**A target change in volume per atom among point defects in crystals that contain niobium**

The target is a change in volume per atom of -0.670 %, with a tolerance of 0.100 %. We compute candidates from 15 point defects in crystals that contain niobium one after the other, using LDA in the unnamed code. Before the search starts, we list the distance to the site's neighbours of each candidate from earlier calculations.

```
candidate,crystal structure,defect,mean distance to neighbours (Å)
TaNb2VO10,Amm2,12.5% Ti,1.8631
NbCr2,cubic Laves,"Hf-doped, cell of 24 atoms",2.8715
Li2NbBiO6,R-3,25% Sn,2.0505
Nb3Sb,P4_2/mmc,"12.5% Pb, −2.4% biaxial strain in the (001) plane",2.9076
TaNb2C3,Immm,"Bi-doped, +2% biaxial strain in the (001) plane, cell of 30 atoms",2.3383
NbPbS2,P6_3/mmc,"I-doped, cell of 32 atoms",2.7297
BaSrNb2O6,Fm-3m,"Fe-doped, cell of 30 atoms",2.0325
Nb3In,Pm-3n,"Hg-doped, cell of 32 atoms",2.9140
Ta2NbN3,R32,"V-doped, cell of 24 atoms",2.1688
Ta3NbO10,Pm,10% F,2.0438
LaYNb2O8,C2,"Ti-doped, cell of 24 atoms",1.8556
TiTaNbC3,P3m1,"V-doped, cell of 24 atoms",2.1382
LiNbO2,P6_3/mmc,"P-doped, cell of 32 atoms",2.2935
SrTaNb2O6,Amm2,"H-doped, cell of 30 atoms",2.0507
Hf2TiNbO8,C2/m,3.12% F,2.1567
```

For point defects in crystals that contain niobium, earlier results link a larger distance to the site's neighbours with a larger change in volume per atom in most cases. The next choice relies on this.

We begin with P-doped LiNbO2 and find 5.359 %. The result lies above the target. We move to a smaller distance to the site's neighbours and choose Ti-doped LaYNb2O8 (1.8556 Å), which yields -0.868 %. A straight line through the last two results puts the target at a distance to the site's neighbours of about 1.8695 Å. Among the remaining candidates TaNb2VO10 with 12.5% Ti comes nearest (1.8631 Å), and it gives -0.630 %. This crystal is the one the search looks for, and the search ends after three runs.